Which biaxial strain in the (001) plane brings the volume per atom of GaAlAs2 (P-4m2) to 22.84 Å³, within 0.04 Å³? PBEsol calculations in VASP give the answer. Calculations can be done at -1.6, -0.8, 0, +0.8 and +1.6 % and at no other settings.

The search starts at −1.6 %, which gives 22.42 Å³. The current result is too low. This points to −0.8 %, because stretching a crystal usually gives it more volume, and the run at −0.8 % gives 22.62 Å³. From the last two runs, a straight line points to about +0.08 %. Running at the nearest setting, 0 %, gives 22.81 Å³. The target, 22.84 Å³, is reached within tolerance, so the search ends here after three runs.

For reference, here are all runs described above, in the order they were made:

```
strain (%)  volume per atom (Å³)
−1.6                       22.42
−0.8                       22.62
0                          22.81
```